The task is to find which of 11 crystals that contain indium has a minimum direct gap of 0.84 eV, within 0.10 eV. The minimum direct gap is calculated for one candidate at a time with PBE in CP2K 2026.2. The calculations were performed on structures previously relaxed with PBEsol.

Known values of the mean atomic mass for all candidates are given in the following table.

| candidate | mean atomic mass (u) |
|---|---|
| CaAlInO4 (R3m) | 35.1 |
| Al3InO6 (Cm) | 29.2 |
| In4BrCl3 (P4/mmm) | 80.7 |
| Al2GaInN4 (P4/mmm) | 36.8 |
| Ga3InP4 (R3m) | 56.0 |
| GaIn2P3 (Imm2) | 65.4 |
| LuGa2InO6 (P-3m1) | 52.5 |
| Al4InBN6 (Cm) | 26.5 |
| Al2GaInS5O (P1) | 41.5 |
| Al3InB2N6 (P1) | 25.1 |
| Y3In2N5 (R-3m) | 56.6 |

Earlier results show that minimum direct gaps of crystals that contain indium mostly fall as their mean atomic masses rise. The choice of candidates follows this.

1. For LuGa2InO6, the first candidate, the calculated minimum direct gap is 1.85 eV.
2. Since the value is above the target, GaIn2P3 is chosen next for its higher mean atomic mass of 65.4 u. It yields 0.87 eV.

The result matches the target, which identifies this crystal as the one sought and ends the search.